**Matching a desired effective hole mass within a set of crystals that contain sodium**

In this example we ask which of 11 crystals that contain sodium has an effective hole mass of 1.231 mₑ, within 0.030 mₑ. The effective hole mass is calculated for one candidate at a time, using PBEsol in GPAW 26.7.0.

The following table gives the minimum direct gap for every candidate. These values were obtained in earlier calculations.

| candidate | minimum direct gap (eV) |
|---|---|
| KNa4LiSb2 (R-3m) | 0.5 |
| NaLiIn2Se4 (I-4) | 1.5 |
| CsNaS (P4/nmm) | 2.7 |
| Na2LiS3 (Amm2) | 1.5 |
| Cs2NaBiBr6 (Fm-3m) | 3.2 |
| Na6AsPSe8 (P-4) | 0.6 |
| NaAlH4 (P4_2/nmc) | 3.8 |
| NaAlCd2Te4 (I-42m) | 1.2 |
| NaTaS3 (R3c) | 0.8 |
| KNa4AgSb2 (R-3m) | 1.0 |
| Na2Mg2SbP (P4mm) | 0.9 |

To choose among the candidates, we can draw on earlier results for crystals that contain sodium. In these, crystals with a larger minimum direct gap mostly have a larger effective hole mass.

To begin with, we calculate Na2LiS3 and find an effective hole mass of 0.871 mₑ. The result lies below the target. We therefore turn to CsNaS, which has a larger minimum direct gap of 2.7 eV, and obtain 1.241 mₑ. This is the crystal we were looking for, and the search ends here after two runs.